The question was which of 12 crystals of space group P3m1 that contain carbon has a lattice parameter a of 3.92 Å, to within 0.04 Å. I calculated the lattice parameter a for one candidate at a time with rVV10 in VASP 6.6.1.

The mean atomic mass of each candidate, which was already available, is shown in the table that follows.

| candidate | mean atomic mass (u) |
|---|---|
| Si3Ge2PbC2 | 57.6 |
| Si4GeC3 | 27.6 |
| HfSi3Ge2C2 | 54.0 |
| SiSn3C2 | 68.0 |
| Ge2Te5SeC | 97.1 |
| Nb3GeSnC3 | 63.3 |
| ZrSi3Ge2C2 | 43.1 |
| GeSnPb3C3 | 106.1 |
| Pb2Te5SeC | 127.0 |
| Si3SnPbC3 | 55.8 |
| AlBCS | 20.5 |
| Si3GeSnC3 | 39.0 |

For crystals of space group P3m1 that contain carbon, previous results suggest that where the mean atomic mass is higher, the lattice parameter a is mostly larger too. I let that guide the search. The first candidate was Nb3GeSnC3, with a lattice parameter a of 3.39 Å. Too low, so I moved to a crystal with a higher mean atomic mass, namely GeSnPb3C3 (106.1 u), which gave 3.95 Å. This crystal fits the target, so no further candidates needed checking.